Which biaxial strain in the (0001) plane brings the in-plane stress of AlGa5N6 (P3m1) to 5.14 GPa? We accept anything within 1.00 GPa. To find out, we run MACE-MPA-0 in MACE. Nothing between the listed points is computed. The available settings are -2.4, -1.2, +1.2 and +2.4 %.

The search begins at -1.2 %, which gives -4.94 GPa. The value came out too low. What we know is that more stretching needs more tensile stress. So +2.4 % is the sensible next step. It gives 8.89 GPa.

A linear estimate from the last two points puts the target near +1.4 %. We run at +1.2 %, the closest available setting. That gives 4.61 GPa. This meets the target 5.14 GPa within the tolerance. No more runs are needed.